I looked for the isotropic strain that brings the volume per atom of YN (rock salt) to 13.23 Å³, within 0.10 Å³, using PBE in the unnamed code and trying one setting after another. Bear in mind that the calculations can be set up at -3.72, 0, +0.55 and +0.86 % and at no other settings.

The first run, at 0 %, gave 14.76 Å³. Since the value was too high and a stretched lattice has more volume per atom, the sensible next step was -3.72 %. It gave 13.17 Å³.

This run, at -3.72 %, gave 13.17 Å³, which is close enough to 13.23 Å³, and so two runs were enough. Exactly 13.23 Å³ would lie at about -3.580 %, going by an interpolation between the runs.